Selecting from crystals that contain tin by minimum direct gap

Among 13 crystals that contain tin, the search is for one with a minimum direct gap of 3.096 eV within 0.040 eV, using rVV10 calculations in VASP, one candidate at a time. Each candidate's mean nearest-neighbour distance, known from earlier calculations, appears in the following table.

<table>
<tr><th>candidate</th><th>structure</th><th>mean nearest-neighbour distance (Å)</th></tr>
<tr><td>Ge7SnTe8</td><td>Cm</td><td>2.8925</td></tr>
<tr><td>Sn4TeSeS2</td><td>Pm</td><td>2.7395</td></tr>
<tr><td>HfSnSe2S2</td><td>P3m1</td><td>2.6493</td></tr>
<tr><td>Ge2SnPbSe4</td><td>Pm</td><td>2.7340</td></tr>
<tr><td>SnPBr</td><td>P3m1</td><td>2.7500</td></tr>
<tr><td>GeSn3O4</td><td>Cm</td><td>2.1083</td></tr>
<tr><td>GeSnS2</td><td>Pmc2_1</td><td>2.5265</td></tr>
<tr><td>Ge7SnSe8</td><td>Cm</td><td>2.6306</td></tr>
<tr><td>SnPbTeSe</td><td>R3m</td><td>3.1346</td></tr>
<tr><td>SnPbO3</td><td>P4mm</td><td>2.1732</td></tr>
<tr><td>HfSnSeS3</td><td>P3m1</td><td>2.6179</td></tr>
<tr><td>ZrSnSeS3</td><td>P3m1</td><td>2.6293</td></tr>
<tr><td>Si2SnO6</td><td>C2</td><td>1.6744</td></tr>
</table>

Guiding the choice is a trend seen in earlier results for crystals that contain tin, where a larger mean nearest-neighbour distance mostly goes with a smaller minimum direct gap. A first calculation, for SnPbTeSe, yields a minimum direct gap of 0.234 eV. The value lies below the target, so the search turns to a smaller mean nearest-neighbour distance and takes Si2SnO6, at 1.6744 Å. This gives 3.111 eV. With this result, the crystal sought has been found.